Matching a target band gap within crystals of two elements

Question: which of 12 crystals of two elements has a band gap of 4.0 eV, within 0.1 eV? The band gap is calculated with HSE06+D3 in VASP 6.6.1, one candidate at a time.

Each candidate's mean nearest-neighbour distance, taken from earlier calculations:

```
candidate  structure  mean nearest-neighbour distance (Å)
SiTe2         P2_1/c                                2.507
H4C5          P2_1/c                                1.120
C5Cl4         P2_1/c                                1.529
H3C5          P2_1/c                                1.160
C5F4          P2_1/c                                1.341
Sb2Te3         P-3m1                                3.009
HfSe2           R-3m                                2.660
WSe2        P6_3/mmc                                2.514
AlSe        P6_3/mmc                                2.440
HfSe2      CdI2 type                                2.660
HgS           P3_221                                2.366
C5Br4         P2_1/c                                1.605
```

Among crystals of two elements, those whose mean nearest-neighbour distance is larger have mostly shown a smaller band gap in earlier results. The search uses this as a guide. The search starts with C5Br4, which gives 2.8 eV. To go up, the next choice is H4C5, whose mean nearest-neighbour distance of 1.120 Å is smaller. It gives 4.0 eV. The result meets the target of 4.0 eV, which ends the search with this crystal.